At which pressure does the density of states near the Fermi level of CdCuS2 (P-4m2) reach 0.80 states/eV per atom, within 0.01 states/eV per atom? We answer this with calculations using PBE in GPAW. The available settings are 0, 2, 4 and 6 GPa. Values between them cannot be run.

At 4 GPa, the first run gives 0.73 states/eV per atom. Too low. A single run does not say which way to change the setting, so the next run is at 6 GPa. It gives 0.70 states/eV per atom.

A linear estimate from the last two runs puts the target near -0.7 GPa. We use the closest available setting, 0 GPa. It gives 0.80 states/eV per atom. This result is within the tolerance, and the search ends after three runs.